**Mean nearest-neighbour distance of NbN (NiAs type) as a function of biaxial strain in the (0001) plane**

For NbN (NiAs type), the biaxial strain in the (0001) plane is sought at which the mean nearest-neighbour distance equals 2.202 Å, within 0.001 Å. Calculations with PBEsol, carried out in VASP, provide the answer. Only the settings 0, +1, +2 and +3 % are accessible to calculation.

The initial run is made at 0 %. It gives 2.193 Å.

At this stage the result is too low. It is known that stretching a crystal usually moves its atoms apart, and the search therefore moves to +1 %, where the value is 2.202 Å.

It agrees with the target of 2.202 Å within the tolerance, which concludes the search.